For TiO2 (P3_221), which biaxial strain in the (11-20) plane gives a minimum direct gap of 3.540 eV within 0.008 eV? Calculations with PBEsol in VASP 6.6.1 decide. Restriction: the setting is limited to -2.4, -1.2, 0, +1.2 and +2.4 %.

Starting at 0 %: 3.472 eV.
The result falls short of the target. To find the direction, a second run is made at +1.2 %, giving 3.404 eV.
A straight line through the last two runs reaches the target at about -1.2 %. The nearest available setting is -1.2 %, which gives 3.517 eV.
Continuing in the same direction, to -2.4 %: 3.538 eV.
That meets the target of 3.540 eV within the tolerance, so no further run is needed.